Using PBEsol in ABINIT 10.8.3, we looked for the share of Se replaced by S at which the lattice parameter a of CdSe (wurtzite) equals 4.211 Å to within 0.009 Å. Only the settings 0, 25, 50, 75 and 100 % are available for runs, so the search is limited to these.

A first run at 100 % comes out at 4.126 Å.

Since the extreme setting we began with gave a value that was too low, the search could only proceed in one direction. Running 75 % next gave 4.169 Å.

A linear estimate based on the last two runs suggests about 51 %, so the next run is at 50 %, which comes out at 4.214 Å.

With that, the result sits within the tolerance of the target, and the search closes after three runs.